At what strain along [110] under uniaxial stress does the density of ScInN2 (P4/mmm) come to 6.474 g/cm³, within 0.006 g/cm³? The runs below, done with PBEsol in the unnamed code, answer this. Keep in mind that we can run it at 0, +1.2, +2.4 and +3.6 %, and at no other setting.

I started at +3.6 %, which gave 6.439 g/cm³. The value so far is too low. Since stretching a crystal usually lowers its density, the next setting belongs on the side that corrects this, so I tried +2.4 %, which gives 6.477 g/cm³. That meets the target within the tolerance, so there was no need to go further. In all, the search used two runs. Interpolating between the runs, exactly 6.474 g/cm³ would be reached at about +2.49 %.